The aim is to find, among 8 crystals of space group I-42d, a crystal whose lattice parameter c is 8.8173 Å within 0.0700 Å. We use PBE+D3 in GPAW 26.7.0 and calculate one candidate at a time. For guidance, the table below gives the known mean atomic mass of each candidate.

| candidate | mean atomic mass (u) |
|---|---|
| SiS2 | 30.74 |
| AlCuTe2 | 86.43 |
| ZnGeAs2 | 71.96 |
| ZnSiAs2 | 60.83 |
| ZnSnAs2 | 83.48 |
| InCuTe2 | 108.39 |
| InCuSe2 | 84.08 |
| SnS2 | 60.94 |

Earlier work on crystals of space group I-42d shows that their lattice parameters c mostly grow with their mean atomic masses, so the mean atomic mass of a candidate is a fair guide to its lattice parameter c.

Our first choice is InCuSe2, with a result of 11.6664 Å. The result is above the target. Next is ZnSiAs2, with a lower mean atomic mass of 60.83 u, which gives 10.9648 Å. Too high, so we pick a lower mean atomic mass. For SiS2, with 30.74 u, we get 8.8121 Å. The search ends here, since this crystal is the one sought.